Finding the share of Mo replaced by W that gives Mo (bcc) a chosen Poisson's ratio

In this part I wanted to find out at which share of Mo replaced by W the Poisson's ratio of Mo (bcc) reaches 0.3058, within 0.0007. To answer this I ran calculations with PBEsol in VASP. The settings available to me were 0, 25, 50, 75 and 100 %, and no others.

My first run, at 50 %, gave 0.2957.

The value was below the target, but with only one run I did not know in which direction to change the setting. I therefore tried 0 % next and got 0.3057.

Since this lies within the tolerance, I took it as the final result and stopped.